This entry records a search among 9 crystals that contain lithium for one with a minimum direct gap of 1.7 eV, within 0.2 eV. Candidates are calculated one after another with PW91, using VASP 6.6.1. These calculations start from structures that had already been relaxed with PBE.

For each candidate, the mean atomic mass is known in advance:

| candidate | structure | mean atomic mass (u) |
|---|---|---|
| Li2Nb2PbO7 | I4/mmm | 43.24 |
| LiScF4 | R-3m | 21.31 |
| LiInSe2 | I-42d | 69.93 |
| Li2PbSb2O7 | I4/mmm | 48.05 |
| LiAlO2 | R-3m | 16.48 |
| Li2TaAsO6 | R3 | 36.57 |
| LiNbO3 | R3c | 29.57 |
| Li2Ta2PbO7 | I4/mmm | 57.91 |
| Li2TaSbO6 | R-3 | 41.26 |

Among crystals that contain lithium, a higher mean atomic mass has mostly gone with a smaller minimum direct gap in earlier results. The search uses this to pick the next candidate. LiAlO2 is tried first and gives 6.3 eV. The value is above the target. The next candidate has a higher mean atomic mass: LiInSe2, at 69.93 u, which gives 1.6 eV. That matches the target of 1.7 eV, and the search stops after two runs.